Search among crystals of space group I422 for a specified density

The task is to find, among 13 crystals of space group I422, one whose density equals 4.83 g/cm³ within 0.10 g/cm³. Each candidate is calculated in turn with SIESTA 5.4.2 at the PBE level.

Known values of the mean atomic mass are given for all candidates in the following table.

```
candidate,mean atomic mass (u)
In4NiCu,97
LaGa3Te4,107
Al4CuRu,45
In4CuAg,105
YGa3Te4,101
LuGa3Te4,112
YAl3Te4,85
In4CuAu,120
Al4CoPt,60
Al4CoNi,38
YIn3Te4,118
In4CuPd,105
Al4CuRh,46
```

The choice is guided by earlier results for crystals of space group I422, in which the density is mostly higher where the mean atomic mass is higher.

A first calculation is made for YGa3Te4, giving 6.07 g/cm³. Too high a value calls for a lower mean atomic mass, and YAl3Te4, with 85 u, is calculated next, yielding 5.14 g/cm³. As the value lies above the target, Al4CoPt is selected, having a lower mean atomic mass of 60 u. It gives 6.51 g/cm³. For Al4CoPt, the rule of thumb fails, as the result departs from the target. Other factors besides the mean atomic mass must play a part, and the search proceeds. Since the result is too high, a lower mean atomic mass is required. The candidate Al4CoNi (38 u) gives 4.42 g/cm³. By a straight line through the last two points, the target lies near a mean atomic mass of 42 u. Al4CuRu, with 45 u, comes closest and gives 4.85 g/cm³. This is the crystal that was sought, and the search ends after five runs.